## Working out the strain along [100] under uniaxial stress needed for a given volume per atom in HfTaC2 (P2/m)

The question was at which strain along [100] under uniaxial stress the volume per atom of HfTaC2 (P2/m) would reach 11.865 Å³, within 0.007 Å³, and we answered it with SevenNet-0 calculations in SevenNet. Only the settings 0, +1.2, +2.4 and +3.6 % are admissible for the calculations.

To begin with we ran at 0 %, and the result was 11.814 Å³.

Since stretching a crystal usually gives it more volume, and our value was too low, we went to +2.4 % next. It came out at 11.912 Å³.

Joining the last two results with a straight line pointed to about +1.2 % for the target. The run at +1.2 %, the nearest available setting, gave 11.863 Å³.

This result was close enough to the target of 11.865 Å³, and the search ended after three runs.